Using rigid-ion Morse in LAMMPS, we search for the pressure at which the density of Ca2TiSnO6 (P4/mmm) equals 4.83 g/cm³ to within 0.01 g/cm³. In answering this, we are restricted to the settings at which a run can be made, namely 0, 3, 6, 9 and 12 GPa.

Our first run is made at 12 GPa and returns 4.97 g/cm³. So far the result is too high. Physics tells us that pressure raises the density, and following that hint we move to 6 GPa, where the value comes out at 4.83 g/cm³. This meets the target of 4.83 g/cm³ within the tolerance, which brings the search to an end.